16 crystals of three elements. Looking for a maximum zone-centre phonon frequency without LO shift of 192.2 cm⁻¹ (within 20.0 cm⁻¹). One calculation per candidate, HSE06 in the unnamed code. Mean nearest-neighbour distance of the candidates, from earlier calculations:

| candidate | mean nearest-neighbour distance (Å) |
|---|---|
| Nb6CN2 (P-31m) | 2.1553 |
| AlFeCo2 (Heusler) | 2.4607 |
| VRuGe (P-6m2) | 2.5176 |
| Cd2SiO4 (I4/mmm) | 1.9229 |
| WMoN2 (P3m1) | 1.9681 |
| Fe2PtSn (F-43m) | 2.7046 |
| ScCuS2 (I-42d) | 2.3794 |
| TaNb2Mo3 (P4/mmm) | 2.7730 |
| AlAgS2 (P3m1) | 2.4129 |
| SrBi2O6 (P-31m) | 2.1482 |
| AlGaS5 (I-4) | 2.3000 |
| ScSiO (R-3m) | 2.1852 |
| InAuPd2 (P4/mmm) | 2.8359 |
| Al2PtIr (Heusler) | 2.6226 |
| Ta6As5P (P-62m) | 2.5750 |
| TaRuGe (P-6m2) | 2.5887 |

We pick using a trend seen before in crystals of three elements. Those with a larger mean nearest-neighbour distance mostly have a lower maximum zone-centre phonon frequency without LO shift. The trend is not assumed beyond crystals of three elements. First candidate: Nb6CN2. Maximum zone-centre phonon frequency without LO shift: 665.3 cm⁻¹. The value is too high. With a larger mean nearest-neighbour distance of 2.8359 Å, InAuPd2 is next and gives 178.6 cm⁻¹. The crystal we looked for is found. The search ends.